Which of 14 crystals that contain gallium has a mean nearest-neighbour distance of 1.48 Å, within 0.02 Å? We answer this by calculating the mean nearest-neighbour distance with PBEsol in Quantum ESPRESSO, one candidate after the other. For every candidate, the mean atomic mass is known beforehand and given below.

\begin{tabular}{lrr}
\hline
candidate & structure & mean atomic mass (u) \\
\hline
GaBiN2 & R-3m & 76.68 \\
AlGaIn2S6 & P-6m2 & 51.87 \\
Al4GaSb5 & Imm2 & 78.65 \\
ScGaN2O8 & P-4 & 22.56 \\
Al2GaInSb4 & Pmm2 & 90.69 \\
Ga4In2As3P3 & Cm & 68.85 \\
GaIn3O6 & R3 & 51.02 \\
Sc3GaN4 & R-3m & 32.58 \\
Cr3GaN & Pm-3m & 47.94 \\
GaAlP2 & P-4m2 & 39.66 \\
GaInAsP & Pmc2\_1 & 72.61 \\
AlGa2InAs4 & Amm2 & 72.62 \\
AlGa4InP6 & P3m1 & 50.54 \\
Al2Ga3InP3N3 & P31m & 42.74 \\
\hline
\end{tabular}

For crystals that contain gallium, earlier results suggest that the mean nearest-neighbour distance is mostly larger when the mean atomic mass is higher. The choice of candidates follows this trend.

We start with GaIn3O6, which gives 2.05 Å. The result is above the target. We move to a crystal with a lower mean atomic mass, ScGaN2O8 at 22.56 u, and obtain 1.47 Å. That settles it after two runs: this crystal is the one we were looking for.